Finding the share of Sn replaced by Hf that gives CaSnO3 (Pnma) a chosen lattice parameter b

The aim is to find the share of Sn replaced by Hf that gives CaSnO3 (Pnma) a lattice parameter b of 7.843 Å, to within 0.002 Å. Runs with LDA in VASP 6.6.1 settle the question. Runs are available only at the following settings: 0, 25, 50, 75 and 100 %.

The search starts at 100 %, which gives 7.849 Å. A first run at the edge of the range gave too high a value. There is nothing further out to try, so the search moves inward to 50 %, which yields 7.839 Å. A straight line through the last two runs reaches the target at about 70 %. The nearest available setting is 75 %, which gives 7.844 Å. The result lies within the tolerance, and the search is finished.